Screening crystals that contain germanium by volume per atom

Using PBE+D3(BJ) in SIESTA 5.4.2, we calculate the volume per atom of 12 crystals that contain germanium one at a time until one reaches 9.68 Å³, within 0.60 Å³. We already know the mean atomic mass of every candidate, as the table shows.

\begin{tabular}{lrr}
\hline
candidate & structure & mean atomic mass (u) \\
\hline
CaGeO3 & R-3c & 32.1 \\
Mg2GeSnO6 & R3 & 33.6 \\
KAgGeS3 & P2\_1 & 52.6 \\
Si2GeO6 & C222 & 25.0 \\
SrSiGePbO6 & Pmmm & 49.2 \\
Zn2Cd2GeSnO8 & Pmm2 & 48.2 \\
ZnCdGeO4 & Pmma & 44.9 \\
NaAgGeS3 & P2\_1 & 49.9 \\
Mg2SiGeO6 & R3 & 24.5 \\
Mg2GeH2O5 & Imm2 & 20.3 \\
CsGeBr2Cl & Cm & 80.2 \\
MgGeN2 & R-3m & 31.2 \\
\hline
\end{tabular}

For crystals that contain germanium, earlier results link a higher mean atomic mass to a larger volume per atom in most cases. We let this steer the search. We start with SrSiGePbO6, whose volume per atom comes out at 10.91 Å³. The value is too high. Next comes ZnCdGeO4, whose mean atomic mass of 44.9 u is lower, and it gives 12.11 Å³. The result for ZnCdGeO4 moves away from the target, against the rule of thumb, so the mean atomic mass does not decide everything. Since the value lies above the target, we move to a lower mean atomic mass and take Mg2GeSnO6, at 33.6 u. It yields 10.75 Å³. A straight line through the last two results puts the target at a mean atomic mass of about 24.7 u. Of the candidates left, Mg2SiGeO6 comes nearest (24.5 u), and it gives 9.50 Å³. With this crystal the search is complete after four runs, since it is the one we are looking for.